A prescribed mean nearest-neighbour distance for SrCaTi2O6 (P4/mmm) and the pressure required to reach it

It is asked at which pressure the mean nearest-neighbour distance of SrCaTi2O6 (P4/mmm) reaches 2.0894 Å, within 0.0010 Å. The question is answered by calculations with SevenNet-0 in SevenNet. The settings open to calculation are restricted to 0, 1.5, 3 and 6 GPa.

A first calculation is made at 3 GPa, giving 2.1003 Å.

Because the current result is too high and pressure usually brings the atoms closer together, the search proceeds to 6 GPa. The value found there is 2.0895 Å.

This is within the tolerance, and the search ends.